The change in volume per atom of Sc3Al2InN6 (P3m1) is to reach −2.6 % within 0.1 %. The pressure needed is found by calculations with PBEsol in VASP 6.6.1. Of all settings, only 2, 4, 6 and 8 GPa can be used for runs.

At 4 GPa: −1.7 %. Too high. One run does not show which way to go, so a second run at 2 GPa: −0.9 %. The last two runs, joined by a straight line, put the target near 6.3 GPa. At 6 GPa, the closest setting available: −2.6 %. That matches −2.6 % within tolerance, and the search stops here, after three runs.